## Adjusting thickness of a film with (11-20) faces in MgZn2O3 (P3m1) until the electron affinity matches the target

Question for this entry: at which thickness of a film with (11-20) faces does the electron affinity of MgZn2O3 (P3m1) come to 3.91 eV (within 0.02 eV)? I answer it with PBEsol runs in Quantum ESPRESSO. The settings open to me are 4.8, 6.5, 8.1 and 9.7 Å, and nothing else.

Starting at 8.1 Å, I get 3.98 eV. The value is above the target. To find out which way to move, I ran 9.7 Å, which gives 4.06 eV. Further from the target than before. On the other side, 4.8 Å gives 3.74 eV. The results at 4.8 Å and 8.1 Å bracket the target. I ran 6.5 Å between them and got 3.90 eV. Good enough: the result is within tolerance, and I made four runs in total.